**How the pressure sets the lattice parameter b of YSc2N3 (Immm)**

At which pressure does the lattice parameter b of YSc2N3 (Immm) reach 4.5973 Å, within 0.0030 Å? We answer this with rev-vdW-DF2 calculations in CP2K. The choice is restricted to the settings 0, 2, 4, 6 and 8 GPa, since runs are possible at these values only.

A first calculation at 0 GPa yields 4.6582 Å.

So far the value is too high. Since pressure usually shortens the lattice parameters, the next run moves to the side that this points to, with 4 GPa, and gives 4.6263 Å.

A linear estimate from the last two results puts the target near 7.6 GPa. We therefore run at 8 GPa, the closest available setting, and obtain 4.5970 Å.

With the result inside the tolerance around the target of 4.5973 Å, the search is complete.